Calculations with r2SCAN in VASP were made to find at which biaxial strain in the (001) plane the band gap of LaAl2BiO6 (I-42m) would come to 3.036 eV, with a tolerance of 0.001 eV. Calculations could be performed at 0, +1.2, +2.4 and +3.6 %, and at these settings alone.

The search began at +1.2 %, where the value came out at 3.033 eV.

As the result lay below the target and the direction was not yet known, a second run was made at 0 %. This gave 3.036 eV.

With this value inside the tolerance, the search was complete after two runs.